# Finding the biaxial strain in the (0001) plane that gives Si3N4 (P31c) the wanted density

We need the biaxial strain in the (0001) plane that brings the density of Si3N4 (P31c) to 3.207 g/cm³, within 0.007 g/cm³. Runs are made with PET-OMat-S in UPET 0.3.1. The calculations cover -3, -2, -1 and 0 %. No other settings are available.

The first run is at 0 %. It gives 3.120 g/cm³. It is known that stretching a crystal usually lowers its density. The value is too low, so -1 % is the next setting. It gives 3.166 g/cm³. By a straight line through the last two results, the target lies at about -1.9 %. Closest setting: -2 %. It gives 3.211 g/cm³. That meets the target of 3.207 g/cm³ within the tolerance. No further runs are needed.